Calculations with r2SCAN+D3(BJ)-ATM in the unnamed code were run to find the biaxial strain in the (0001) plane that brought the in-plane stress of Ca3Ag3As2P (P-6) to 1.63 GPa within 0.30 GPa. The calculations could be set up at -2.4, -1.2, +1.2 and +2.4 % and at no other settings.

At -1.2 %, the initial run yielded -1.66 GPa.

Because more stretching needs more tensile stress, and because the value so far was too low, the search continued with +1.2 %. This run gave 1.53 GPa.

This satisfied the target value, 1.63 GPa, within the tolerance. The search was stopped after two runs.